Among 10 crystals that contain indium, we looked for a volume per atom of 13.1 Å³, within 0.5 Å³. The volume per atom was computed with revPBE in GPAW 26.7.0 for one candidate at a time.

The table lists the mean atomic mass of each candidate, which was already known.

| candidate | structure | mean atomic mass (u) |
|---|---|---|
| Sc2AlInN4 | Cmmm | 35.97 |
| In2O3 | C2/m | 55.53 |
| AlIn3N4 | Cm | 53.43 |
| GaIn3N4 | Pm | 58.78 |
| BeInAs | P6_3/mmc | 66.25 |
| YSc2InN4 | P4mm | 43.71 |
| AlInAsP | R3m | 61.92 |
| ScInN2 | P3m1 | 46.95 |
| Al2InN3 | I-4m2 | 35.13 |
| InP | zinc blende | 72.90 |

We guided the choice by a trend seen in earlier results for crystals that contain indium. Those with a higher mean atomic mass mostly show a larger volume per atom.

We began with ScInN2, which gives 15.5 Å³. The result exceeds the target. YSc2InN4, with its lower mean atomic mass of 43.71 u, gives 12.9 Å³. This is the crystal that was sought.